## Be2SeS (I-42d): finding the strain along [100] under uniaxial stress that gives a chosen isotopically pure lattice thermal conductivity at 300 K

This section determines the strain along [100] under uniaxial stress at which Be2SeS (I-42d) attains an isotopically pure lattice thermal conductivity at 300 K of 64.03 W/(m K), with a tolerance of 0.40 W/(m K). All runs use r2SCAN in VASP. Calculations can be run only at the settings -0.8, 0, +0.8 and +1.6 %.

The first run, at 0 %, gives 67.92 W/(m K). The result lies above the target. A single run cannot reveal the trend, so the next run is at +0.8 %. The value there is 64.81 W/(m K). The value moved toward the target without reaching it. We therefore go on to +1.6 %, which yields 62.64 W/(m K). No available setting meets the target of 64.03 W/(m K). The two neighbouring settings +0.8 % and +1.6 % give results on either side of it. Both miss the tolerance. The nearest result is that of +0.8 %, which gives 64.81 W/(m K). Linear interpolation places the target at about +1.09 %.